**Screening indium-doped crystals for a target change in volume per atom**

Among 10 indium-doped crystals, we search for one with a change in volume per atom of 5.0 %, within 0.2 %. Candidates are calculated one at a time with PET-OMat-S in UPET 0.3.1. Each candidate's distance to the site's neighbours, as obtained in earlier calculations, is given in the table.

```
candidate  crystal structure                                                               defect  mean distance to neighbours (Å)
Si2GeSnC2               P3m1                                           In-doped, cell of 36 atoms                            2.205
Si3N4                   P31c                                           In-doped, cell of 28 atoms                            2.045
HgS                 wurtzite                                           In-doped, cell of 36 atoms                            2.526
CdHgTeSe                 R3m                                           In-doped, cell of 28 atoms                            2.788
Au5Sn                    R32                                           In-doped, cell of 24 atoms                            2.976
Si2GeSn                   Pm  In-doped, +1.5% biaxial strain in the (010) plane, cell of 32 atoms                            2.598
Co2NiS4               spinel                                           In-doped, cell of 28 atoms                            2.441
MgCdSn2P4                I-4                                           In-doped, cell of 32 atoms                            2.605
CrMo3N4                P-6m2                                           In-doped, cell of 32 atoms                            2.334
Hf3N4                  Fd-3m                                           In-doped, cell of 28 atoms                            2.176
```

The choice is guided by earlier results for indium-doped crystals: where the distance to the site's neighbours is larger, the change in volume per atom is mostly smaller.

1. In-doped Hf3N4 comes first and gives 1.1 %.
2. To raise the result, In-doped Si3N4 is chosen for its smaller distance to the site's neighbours of 2.045 Å. It gives 5.1 %.

The result meets the target of 5.0 % within tolerance, and the search ends with this crystal after two runs.